**The Poisson's ratio of SiGe2C (P-4m2) as a function of strain along [001] under uniaxial stress, with a search for a target value**

The question is which strain along [001] under uniaxial stress brings the Poisson's ratio of SiGe2C (P-4m2) to 0.2255 within 0.0006. I calculate this with PBEsol in Quantum ESPRESSO. The available settings are -3, -2, -1 and 0 %, and I have no runs between them.

I start at -3 %, which gives 0.2383. At the extreme setting used first, the computed value is too high. The remaining settings lie on a single side, and -2 % is taken next. It gives 0.2334.

A linear estimate gives about -0.4 %. The nearest setting to that is 0 %, where the result is 0.2255. This result is within the tolerance, which ends the search after three runs.